We sought the biaxial strain in the (010) plane at which the mean nearest-neighbour distance of Al2GaInN4 (Pm) reaches 1.9322 Å to within 0.0020 Å, using PET-MAD-S 1.6 calculations in UPET. Runs are available at -2.4, -1.2, 0, +1.2 and +2.4 % and at no other settings.

At 0 %, the initial run gave a value of 1.9252 Å.

The value obtained so far was too low. Since stretching a crystal usually moves its atoms apart, the next run used +1.2 %, which gave 1.9362 Å. Although the target of 1.9322 Å is bracketed by the results for 0 % and +1.2 %, two neighbouring settings, neither lies within the tolerance, so the search stops without a match. The closest result is 1.9362 Å, obtained with +1.2 %. Interpolating linearly, the target would be reached at roughly +0.8 %.